Here it is shown how one of 12 crystals of space group R3m can be found with a transverse speed of sound within 0.070 km/s of 5.031 km/s. Each calculation is made with PET-OMat-S in UPET and covers a single candidate.

For all candidates, the mean atomic mass is known in advance. It is given in the table below.

| candidate | mean atomic mass (u) |
|---|---|
| Y3Sc2Al2N7 | 36.3 |
| ZrTiWC2 | 69.4 |
| Zr2Hf2N3 | 83.1 |
| YZnFeO4 | 39.2 |
| Ta2CoNiSi2 | 89.3 |
| Mo3N2 | 63.2 |
| Zn5SeS4 | 53.4 |
| YSc2Al2N5 | 30.3 |
| Si3Ge3SnC | 54.1 |
| Ga8SbAs2P5 | 61.5 |
| ScAlIn2N4 | 44.7 |
| Sc2Ga2InN5 | 41.4 |

Earlier results for crystals of space group R3m show that those with a higher mean atomic mass mostly have a lower transverse speed of sound. This is used to guide the choice of the next candidate.

The search is started with ScAlIn2N4. Its transverse speed of sound comes out as 4.021 km/s. This result is too low, so a crystal with a lower mean atomic mass is chosen next: YSc2Al2N5, whose mean atomic mass is 30.3 u. It gives 5.068 km/s. The crystal that was sought has thus been found.